### Finding the biaxial strain in the (001) plane at which BaSrHf2O6 (P4/mmm) reaches a target volume per atom

For BaSrHf2O6 (P4/mmm), which biaxial strain in the (001) plane brings the volume per atom to 14.247 Å³? We accept a result within 0.040 Å³. Calculations are done with PBE, using VASP. Only -2, -1, 0, +1 and +2 % can be used as settings.

At 0 %, the first run gives 14.457 Å³. We try -2 % next, because the value is too high and stretching a crystal usually gives it more volume. The run gives 14.024 Å³.

The linear estimate from the last two runs is about -1.0 %. We take -1 %, the closest available setting. The result is 14.238 Å³. The tolerance is met, and no further run is needed.